Which of 9 crystals that contain indium has a lattice thermal conductivity at 300 K of 15.7 W/(m K) within 1.0 W/(m K)? To answer this, candidates were calculated one after another using r2SCAN as implemented in VASP.

Each candidate's Debye temperature is already known from earlier calculations, and the values are tabulated as follows.

| candidate | elastic Debye temperature (K) |
|---|---|
| InAs (zinc blende) | 247.85 |
| In2AsP (P3m1) | 272.30 |
| InSb (zinc blende) | 203.57 |
| InP (zinc blende) | 305.77 |
| GaIn2As2P (I-4m2) | 295.30 |
| In4AsP3 (P-43m) | 289.12 |
| AlGaIn2Sb4 (P-4m2) | 237.82 |
| InAlSb2 (R3m) | 242.98 |
| AlIn2Sb3 (P3m1) | 228.26 |

The choice of the next candidate draws on earlier results for crystals that contain indium, in which a higher Debye temperature was mostly accompanied by a higher lattice thermal conductivity at 300 K.

For In2AsP, taken first, the result is 39.4 W/(m K).

As the result exceeds the target, we turned to AlGaIn2Sb4, whose Debye temperature is lower (237.82 K). The calculated value is 14.8 W/(m K).

The search thus ends with this crystal, whose value agrees with the target of 15.7 W/(m K) within the tolerance.